## Determination of the pressure at which Sr2Ti3PbO9 (P4/mmm) attains a specified mean nearest-neighbour distance

The aim is a mean nearest-neighbour distance of 2.119 Å (tolerance 0.003 Å) for Sr2Ti3PbO9 (P4/mmm), to be reached by adjusting the pressure. All runs are carried out with VASP at the r2SCAN level. Runs are limited to the following settings: 0, 4, 8 and 16 GPa.

At 16 GPa, a value of 2.069 Å is obtained. Because pressure usually brings the atoms closer together, a value that is too low indicates on which side the search should continue. Accordingly, 8 GPa is tried next, and 2.092 Å is obtained. The last two runs, joined by a straight line, put the target at roughly -1.4 GPa. The run is made at 0 GPa, the nearest available setting, and gives 2.119 Å. Agreement with the target within the tolerance is reached, and the search is closed, three runs having been made.